We look for the biaxial strain in the (0001) plane that gives GaInCu2O4 (P-3m1) an in-plane stress of 2.437 GPa, within 0.500 GPa, using MACE-MPA-0+D3(BJ) calculations in MACE 0.3.16. Runs can only be set up at the following settings: -2.4, -1.2, +1.2 and +2.4 %.

The first run, at +2.4 %, gives 4.964 GPa.

So far the result is too high, and it is known that more stretching needs more tensile stress. The search therefore continues with -1.2 % and obtains -2.483 GPa.

Taking a straight line through the last two points, the target falls at about +1.2 %. Running at the nearest setting, +1.2 %, gives 2.530 GPa.

The target of 2.437 GPa is now met within the tolerance, and the search is complete.